Finding the biaxial strain in its plane that gives Sb4Te5Se (single layer) the wanted maximum zone-centre phonon frequency without LO shift

Goal: find the biaxial strain in its plane at which Sb4Te5Se (single layer) has a maximum zone-centre phonon frequency without LO shift of 178.00 cm⁻¹, give or take 0.40 cm⁻¹. Method: PET-MAD-S 1.6 in UPET. Calculations were possible at 0, +0.5, +1 and +2 %, and at no other settings.

At 0 % the result is 186.01 cm⁻¹.

The value from the first run is too high, and that run used the end setting of the range. So the only settings worth trying are on the opposite side. With +1 % the result is 182.02 cm⁻¹.

The last two runs, joined by a straight line, hit the target at roughly +2.01 %. +2 % is the nearest setting I can use, and it gives 177.97 cm⁻¹.

Close enough to the target of 178.00 cm⁻¹. Done after three runs.